**Looking for the right formation energy among crystals that contain carbon**

Among 10 crystals that contain carbon, we calculate the formation energy of one candidate at a time with PBEsol in the unnamed plane-wave code, looking for one within 0.0400 eV/atom of 0.1890 eV/atom.

The volume per atom of every candidate is known from previous calculations. Here they are:

```
candidate   structure  volume per atom (Å³)
V2GeC             R3m                  11.5
TiSi2SnC2        Imm2                  14.7
HfV2C3          P-3m1                   9.9
Hf2TaNbC4      P4/mmm                  11.5
Si4GeC           P3m1                  16.9
TaC          P6_3/mmc                  12.9
Sc3RuC4          Immm                  11.2
TaAlC2         P4/mmm                  10.4
Hf3Ta5C8         R-3m                  11.4
Ga3InC6N12         R3                  12.1
```

Past results for crystals that contain carbon point the way, since a larger volume per atom in these crystals has mostly come with a higher formation energy.

The first candidate is Si4GeC, with a formation energy of 0.2932 eV/atom. The result is above the target, so we turn to a crystal with a smaller volume per atom, namely TiSi2SnC2 (14.7 Å³), which gives 0.2096 eV/atom. So this is the crystal we set out to find, and it took two runs to get there.